## Finding the strain along [110] under uniaxial stress at which MgF2 (fluorite) reaches a target mean nearest-neighbour distance

Here the strain along [110] under uniaxial stress is varied until the mean nearest-neighbour distance of MgF2 (fluorite) comes to 2.1158 Å, allowing 0.0020 Å either way. Each run is a PBE calculation in VASP 6.6.1. Of all the settings one might want, only -3, -2, -1 and 0 % can actually be computed.

I started at 0 %, which gives 2.1584 Å.

Here it helps to recall that stretching a crystal usually moves its atoms apart. The value is currently too high, so the next run uses -1 % and gives 2.1444 Å.

The linear estimate from the last two runs is about -3.0 %. The nearest setting I can use is -3 %, and it gives 2.1170 Å.

That counts as a match for the target, and the search is finished after three runs.